The question is which of 8 crystals of space group I-42d that contain selenium has a lattice parameter a of 6.07 Å, within 0.02 Å. The lattice parameter a is calculated with SevenNet-l3i5 in SevenNet 0.13.0, one candidate at a time.

Already known for every crystal is the mean atomic mass, given in the table below.

```
candidate,mean atomic mass (u)
InAgSe2,95.16
AlCuSe2,62.12
InCuSe2,84.08
AlAgSe2,73.20
GaAgSe2,83.88
ZnBeSe2,58.08
AlAuSe2,95.47
GaCuSe2,72.80
```

Among crystals of space group I-42d that contain selenium, a higher mean atomic mass mostly goes with a larger lattice parameter a, at least in earlier results. That is a useful guide here. A first run on GaCuSe2 yields 5.67 Å. With the last result too low, InAgSe2 follows (mean atomic mass 95.16 u, which is higher), and it gives 6.21 Å. That is too high, so a crystal with a lower mean atomic mass comes next: GaAgSe2, whose mean atomic mass is 83.88 u. It gives 6.08 Å. This crystal matches 6.07 Å within tolerance, which ends the search.